## In-plane stress of SiGe2Sn (I-42d) as a function of biaxial strain in the (001) plane

At which biaxial strain in the (001) plane does the in-plane stress of SiGe2Sn (I-42d) reach −1.368 GPa, within 0.300 GPa? Calculations with GFN1-xTB in tblite answer this question. For this search, the permitted settings are -3, -1.5, +1.5 and +3 % and no others.

The search begins at +1.5 %, which gives 1.416 GPa.

Because more stretching needs more tensile stress, a value that is too high calls for a move toward −1.5 %. The run there gives −1.544 GPa. Since the result falls within the tolerance of the target, the search ends.